The question was which of 8 crystals that contain cadmium had an effective electron mass of 0.65 mₑ, within 0.02 mₑ. It was answered by PBE+D3 calculations in VASP, one candidate after another. Before these calculations, all structures were relaxed with PBEsol.

The table below lists the band gap of the candidates, taken from earlier calculations.

| candidate | band gap (eV) |
|---|---|
| Li2CdSiO4 (C2/m) | 2.372 |
| ZnBe6CdO8 (Imm2) | 2.902 |
| Zn2CdHgS4 (Cm) | 0.943 |
| Cd5TeSe2S2 (I-4m2) | 0.530 |
| ZnCd3Se4O12 (P-1) | 3.326 |
| Zn3CdSe4O12 (P-1) | 3.481 |
| ZnIn4CdO8 (F-43m) | 1.205 |
| ZnCdSe2O6 (P2_1/c) | 3.397 |

Earlier results for crystals that contain cadmium showed that those with a larger band gap mostly had a larger effective electron mass. This guided the choice of candidates. The search started from ZnBe6CdO8, which gave 0.45 mₑ. This was too low, so a crystal with a larger band gap came next: Zn3CdSe4O12, with a band gap of 3.481 eV. It gave 0.66 mₑ. With this, the crystal matching 0.65 mₑ had been found, after two runs.